### Biaxial strain in the (100) plane as a control parameter for the minimum direct gap of MgBe3O4 (I-42m)

At which biaxial strain in the (100) plane does the minimum direct gap of MgBe3O4 (I-42m) come to 6.71 eV, within 0.01 eV? This is determined from r2SCAN calculations carried out in VASP. Only the settings -1.5, -1, -0.5 and 0 % are accessible to the calculations.

At 0 %, the first calculation yields 6.68 eV. The search began at an extreme of the available settings. The value obtained there was too low, which leaves only settings on one side. Of these, −0.5 % is taken next and gives 6.71 eV. The result is within the tolerance, so the search is complete after two runs.